Which biaxial strain in the (110) plane gives the wanted minimum optical phonon frequency for TiNiSi (half-Heusler)

The minimum optical phonon frequency of TiNiSi (half-Heusler) should come to 318 cm⁻¹, within 1 cm⁻¹. The question is which biaxial strain in the (110) plane achieves this. Runs with PET-MAD-S 1.6 in UPET 0.3.1 are used to find out. Only -3.6, -2.4, -1.2 and 0 % can be used. Other settings are not available for runs.

The opening run uses 0 %. It yields 313 cm⁻¹. The first run used the setting at one end of the range. Its value was too low. Only settings on one side remain. The next run uses -2.4 %. It gives 321 cm⁻¹. The last two runs define a straight line. It meets the target near -1.5 %. The run is made at -1.2 %, the nearest setting, and gives 316 cm⁻¹. The search ends without a match. The results for -2.4 % and -1.2 % bracket 318 cm⁻¹. No setting lies between them. Neither is close enough. The best is -1.2 %, which gives 316 cm⁻¹. A line through both results crosses the target near -1.7 %.